### The density of crystals of space group C2 and a search for a target value

Among 12 crystals of space group C2, I look for one with a density of 14.626 g/cm³, allowing 0.400 g/cm³ either way. Each candidate is calculated separately with PBEsol in GPAW.

The mean atomic mass of each candidate is already known and is listed below.

| candidate | mean atomic mass (u) |
|---|---|
| Zr3Hf3O2 | 105.14 |
| WC3O8 | 28.99 |
| GeSeS | 61.22 |
| SiSnSe4 | 77.11 |
| Te11Se | 123.55 |
| Cd2Ge2Bi2AsP | 111.74 |
| TaNb2P3 | 76.61 |
| Li6HS2Br | 18.67 |
| Ga3Au2Pt | 133.03 |
| ScInSi2O7 | 29.81 |
| GeC3O8 | 19.72 |
| GaInAu4 | 162.07 |

For crystals of space group C2, earlier results suggest that the density is mostly higher where the mean atomic mass is higher. I let this guide the search. My first calculation is for Cd2Ge2Bi2AsP, and it gives 6.584 g/cm³. That is too low, so I turn to a crystal with a higher mean atomic mass: GaInAu4, whose mean atomic mass is 162.07 u. It gives 14.791 g/cm³. This candidate is the one I wanted, found after two runs.